Among 10 crystals that contain iridium, one with a Debye temperature of 286 K (tolerance 6 K) is sought. Candidates are calculated one after the other with PET-OMat-S in UPET 0.3.1.

Earlier calculations provide the volume per atom for every candidate, as summarised below.

| candidate | structure | volume per atom (Å³) |
|---|---|---|
| ZrIrMo2Si4 | Pm | 14.997 |
| Al3RhIr2 | P4/mmm | 13.627 |
| Ni2PtIrSi4 | Pm | 13.530 |
| Co2PdIrSi4 | Pm | 13.179 |
| In2Ir | antifluorite | 22.080 |
| TaIrO4 | P2_1/c | 11.645 |
| TaIrSn | half-Heusler | 20.140 |
| Fe2Ni2Pt3Ir | Pmmm | 13.533 |
| Pd3Ir | P-3m1 | 15.039 |
| NiIrSi | P-62m | 12.399 |

Earlier results for crystals that contain iridium show that those with a larger volume per atom mostly have a lower Debye temperature. This guides the choice of the next candidate.

A first calculation, for NiIrSi, yields 356 K.

This is too high, so a crystal with a larger volume per atom is next: Pd3Ir, whose volume per atom is 15.039 Å³. It gives 283 K.

This is the crystal that was looked for, so the search ends here.